## A search over the share of As replaced by Sb for a target mean nearest-neighbour distance of InAs (zinc blende)

Calculations with PBE in VASP are used to find a share of As replaced by Sb for InAs (zinc blende). At that setting, the mean nearest-neighbour distance should equal 2.786 Å within 0.010 Å. Runs are possible at 0, 25, 50, 75 and 100 %, and at no other setting.

The first run, at 50 %, gives 2.749 Å. This is too low. One run does not show which way to go. A second run is therefore made at 0 %. It gives 2.681 Å. A straight line through the last two runs reaches the target at about 77 %. The nearest available setting is 75 %. It gives 2.779 Å. This is within the tolerance. No further run is needed.

The runs described so far are gathered in the table below, in their original order.

| share replaced (%) | mean nearest-neighbour distance (Å) |
|---|---|
| 50 | 2.749 |
| 0 | 2.681 |
| 75 | 2.779 |